Calculations with PBEsol in VASP 6.6.1 are used to determine the share of Ir replaced by Co at which the volume per atom of IrSi (Pnma) comes to 12.672 Å³, within a tolerance of 0.100 Å³. For this question we are restricted to runs at 0, 25, 50 and 100 %.

Starting at 0 %, we obtain 14.041 Å³. The first run already used a setting at one end of the available range, and its value came out too high. Only settings on one side of it are therefore left to try, so the search moves on to 25 %, which gives 13.342 Å³.

From the last two points, a straight line hits the target at about 49 %. Running at 50 %, as close as the settings allow, yields 12.717 Å³. This meets the target of 12.672 Å³ within the tolerance, and so the search is finished.